For GaN (rock salt), we are looking for the biaxial strain in the (110) plane that gives a volume per atom of 9.582 Å³ within 0.020 Å³. Each run is an HSE06 calculation in VASP. The available settings are -1.5, -0.75, 0, +0.75 and +1.5 %, and nothing in between can be run.

We started at 0 % and got 9.364 Å³. Our current value is too low, and stretching a crystal usually gives it more volume. That tells us which side to search, so the next setting was +0.75 %, giving 9.475 Å³.

A linear estimate from the last two runs points to about +1.47 %. The nearest available setting is +1.5 %, and it gives 9.588 Å³. We are now within the tolerance of the target, so no further runs are needed. In total the search took three runs.